Matching a wanted Young's modulus within crystals of two elements

Among 10 crystals of two elements, one with a Young's modulus of 62.1 GPa, within 8.0 GPa, is sought. Calculations use PET-OMat-S in UPET 0.3.1, for one candidate at a time.

The table below gives the mean nearest-neighbour distance of every candidate. These values come from earlier calculations.

```
candidate    structure  mean nearest-neighbour distance (Å)
Li2Pb      cubic Laves                                 2.99
SiGe9            I-4m2                                 2.48
CuRu         CsCl type                                 2.56
Co9Cu5            P3m1                                 2.46
Si7Ge               Pm                                 2.37
BaSi2           P4_332                                 2.78
Cu3Rh             R-3m                                 2.57
Cu5W            P6_322                                 2.59
Co2Mo         P6_3/mmc                                 2.45
Co4B3             C2/c                                 1.96
```

Earlier results for crystals of two elements show that those with a larger mean nearest-neighbour distance mostly have a lower Young's modulus. This guides the choice of candidate. The first candidate is Co9Cu5. Its Young's modulus comes out at 187.9 GPa. The value exceeds the target. A larger mean nearest-neighbour distance is called for. Li2Pb has 2.99 Å and gives 25.2 GPa. By a straight line through the last two results, the target needs a mean nearest-neighbour distance of about 2.87 Å. We pick BaSi2, whose mean nearest-neighbour distance of 2.78 Å is closest. It gives 59.7 GPa. This is the crystal that was looked for. The search took three runs.